The minimum direct gap of MgZn3Te2S2 (P3m1) should come to 2.382 eV, within 0.060 eV. Runs with PBE in SIESTA search for the thickness of a film with (11-20) faces that gives it. Settings are limited to 4.2, 6.3, 8.3 and 10.4 Å.

The first run, at 8.3 Å, gives 2.192 eV.

That is too low, and one run does not show which way to go, so a second run follows at 6.3 Å: 2.349 eV. The target, 2.382 eV, is reached within tolerance, so the search ends here after two runs.